Finding the thickness of a film with (110) faces that gives AlN (zinc blende) the wanted mean nearest-neighbour distance

Which thickness of a film with (110) faces gives AlN (zinc blende) a mean nearest-neighbour distance of 1.8382 Å, within 0.0020 Å? Calculations with MACE-MPA-0+D3(BJ) in MACE settle this. The workflow accepts only 4.6, 6.2, 7.7 and 9.3 Å as settings, so the answer has to come from this list.

At 9.3 Å, the first calculation yields 1.8562 Å. Our first run sits at an extreme setting, and its value comes out too high. Only settings on one side remain, so we try 7.7 Å next, which gives 1.8516 Å. The direction is right but the step falls short. A run at 6.2 Å gives 1.8375 Å. This meets the target of 1.8382 Å within the tolerance, which ends the search after three runs.